Screening crystals that contain zinc by minimum direct gap

The aim is to find, among 17 crystals that contain zinc, one with a minimum direct gap of 1.45 eV, within 0.10 eV. Candidates are calculated one by one with PBE+D3 in GPAW. Structures come from a prior relaxation with PBE.

Each candidate's mean atomic mass is known in advance and listed below.

```json
[
  {"candidate": "Ca2Zn2SeS3", "structure": "P3m1", "mean atomic mass (u)": 48.3},
  {"candidate": "MgZnSe2", "structure": "P3m1", "mean atomic mass (u)": 61.9},
  {"candidate": "Zn2Be2SeS3", "structure": "P3m1", "mean atomic mass (u)": 40.5},
  {"candidate": "MgZnAl4O8", "structure": "F-43m", "mean atomic mass (u)": 23.3},
  {"candidate": "ZnHg2Se3", "structure": "C2", "mean atomic mass (u)": 117.2},
  {"candidate": "ZnHgSnTe3", "structure": "P3m1", "mean atomic mass (u)": 127.9},
  {"candidate": "Cs2Zn3SN2", "structure": "P6/mmm", "mean atomic mass (u)": 65.3},
  {"candidate": "Zn2SeS", "structure": "P6_3mc", "mean atomic mass (u)": 60.4},
  {"candidate": "ZnHgPbTe3", "structure": "P3m1", "mean atomic mass (u)": 142.7},
  {"candidate": "MgZn2CdO4", "structure": "Pm", "mean atomic mass (u)": 41.4},
  {"candidate": "Cs2Zn3TeN2", "structure": "P6/mmm", "mean atomic mass (u)": 77.2},
  {"candidate": "Mg5ZnO6", "structure": "P31m", "mean atomic mass (u)": 23.6},
  {"candidate": "MgZn3O4", "structure": "Cm", "mean atomic mass (u)": 35.6},
  {"candidate": "ZnO", "structure": "rock salt", "mean atomic mass (u)": 40.7},
  {"candidate": "ZnS", "structure": "wurtzite", "mean atomic mass (u)": 48.7},
  {"candidate": "MgZn3O4", "structure": "Pm", "mean atomic mass (u)": 35.6},
  {"candidate": "Zn2Cd4Te3Se3", "structure": "Cm", "mean atomic mass (u)": 100.0}
]
```

The choice draws on earlier results for crystals that contain zinc: there, a higher mean atomic mass usually comes with a smaller minimum direct gap.

The search starts with ZnO, which gives 1.96 eV. This is too high, so the next candidate has a higher mean atomic mass: Zn2SeS, at 60.4 u. It gives 1.38 eV. This is the crystal the search was looking for.